Among 12 crystals of four elements, one with a band gap of 3.68 eV within 0.20 eV is sought. HSE06@PBE calculations in GPAW, one candidate at a time. Crystal structures relaxed with r2SCAN before these calculations. The candidates with their known mean atomic mass:

```json
[
  {"candidate": "Mg2Cd3Hg3Se8 (P222)", "mean atomic mass (u)": 101.2},
  {"candidate": "Mg2CdWO6 (Imm2)", "mean atomic mass (u)": 44.1},
  {"candidate": "BaSrZr2O6 (Cmmm)", "mean atomic mass (u)": 50.3},
  {"candidate": "Ca2MgWO6 (P2_1/c)", "mean atomic mass (u)": 38.4},
  {"candidate": "Mg2ZnCdTe4 (Cm)", "mean atomic mass (u)": 92.1},
  {"candidate": "Sr2TaAlO6 (P4/mmm)", "mean atomic mass (u)": 47.9},
  {"candidate": "La2AlBiO6 (P-6m2)", "mean atomic mass (u)": 61.0},
  {"candidate": "ZrHfSn2O8 (P2_1)", "mean atomic mass (u)": 52.9},
  {"candidate": "Zn3Cd2SeS4 (Cm)", "mean atomic mass (u)": 62.8},
  {"candidate": "SnPb2Te2Se (Cm)", "mean atomic mass (u)": 144.5},
  {"candidate": "Mg2Cd3HgTe6 (C2)", "mean atomic mass (u)": 112.7},
  {"candidate": "Sr2NbBiO6 (Amm2)", "mean atomic mass (u)": 57.3}
]
```

Earlier results for crystals of four elements show that a higher mean atomic mass mostly goes with a smaller band gap. This guides the choice of candidates.

First candidate: Mg2Cd3HgTe6, 1.57 eV.

Since the target is undershot, the next candidate is Zn3Cd2SeS4, whose mean atomic mass is lower at 62.8 u, and it returns 2.36 eV.

Below the target, so a lower mean atomic mass is tried next. Ca2MgWO6, at 38.4 u, gives 5.20 eV.

A straight line through the last two results gives a mean atomic mass of about 51.5 u. The nearest candidate left, BaSrZr2O6 with 50.3 u, gives 5.04 eV.

The value is above the target, so the next candidate has a higher mean atomic mass. This is La2AlBiO6 (61.0 u), which gives 3.18 eV.

Linear estimate for mean atomic mass: about 58.1 u. Next Sr2NbBiO6, the nearest remaining at 57.3 u: 4.48 eV.

No match found. The wanted crystal should have a mean atomic mass from 57.3 u to 61.0 u, and none of the remaining candidates lies there. The nearest result was that of La2AlBiO6, 3.18 eV.